For TiGeO4 (Cmmm) I look for the pressure at which the maximum zone-centre phonon frequency without LO shift comes to 813 cm⁻¹, within 2 cm⁻¹, using PBEsol calculations in VASP. My calculations are limited to the following settings: 0, 2.5, 5 and 7.5 GPa.

To start, I take 5 GPa and get 825 cm⁻¹. Too high, then. I do not yet know which way to move, so I try 7.5 GPa, which gives 837 cm⁻¹.

If the value changed linearly, the target would be reached at about 2.5 GPa. The closest available setting is 2.5 GPa. It gives 812 cm⁻¹. This is close enough to the target of 813 cm⁻¹, and the search ends after three runs.